Finding the biaxial strain in the (001) plane at which Hf2SiSnO8 (I-4m2) reaches a set birefringence

At which biaxial strain in the (001) plane does the birefringence of Hf2SiSnO8 (I-4m2) come to 0.1420? The tolerance is 0.0020. Runs are done with PBE in VASP. The available settings are -3, -1.5, 0, +1.5 and +3 %. No others can be run.

The search starts at 0 %, which gives 0.1316. The value lies below the target. A second run at +3 % should show the direction. It gives 0.1528. Drawing a straight line through the two latest runs points to about +1.5 %. So the next run is at +1.5 %, which gives 0.1420. This is within the tolerance. The search ends here.